# Searching crystals of space group C2/m for a given mean nearest-neighbour distance

Target: a mean nearest-neighbour distance of 1.92 Å, within 0.02 Å. Candidates: 12 crystals of space group C2/m. Each is calculated in turn with PBE in CP2K. Each candidate's mean atomic mass, known beforehand, is given below.

```
candidate	mean atomic mass (u)
Hf4TiO10	61.45
ZrCS	45.10
LaTaO4	63.98
Ru2W3Si10	68.97
Cd2SeSO8	38.65
TiTa2VC4	63.59
HfTa2W4N7	98.13
CaMg2AsN	35.52
FeWB8	32.62
LaTaSn2O6	65.33
Al2O3	20.39
MnFeB8	19.73
```

In earlier results for crystals of space group C2/m, mean atomic mass and mean nearest-neighbour distance mostly rise together. A candidate with a higher mean atomic mass is therefore expected to have a larger mean nearest-neighbour distance. Starting with Al2O3 gives 1.80 Å. Below the target. FeWB8 has a higher mean atomic mass, 32.62 u, and gives 1.81 Å. Too low. Next comes ZrCS, with a higher mean atomic mass of 45.10 u. Result: 1.92 Å. This is the crystal that was looked for, so the search ends.